Aim: find the pressure at which Cr2Al (I4/mmm) has a volume per atom of 12.09 Å³ (tolerance 0.02 Å³). Method: optB88-vdW, run in VASP. Calculations are limited to the settings 0, 2, 4 and 6 GPa.

First run at 0 GPa: 12.47 Å³. As the value is too high and pressure lowers the volume per atom, the search moves to 2 GPa. This gives 12.34 Å³.

The last two runs, joined by a straight line, meet the target at roughly 5.8 GPa. Using 6 GPa, the nearest available, gives 12.10 Å³. This is close enough to 12.09 Å³, so the search ends here, after three runs.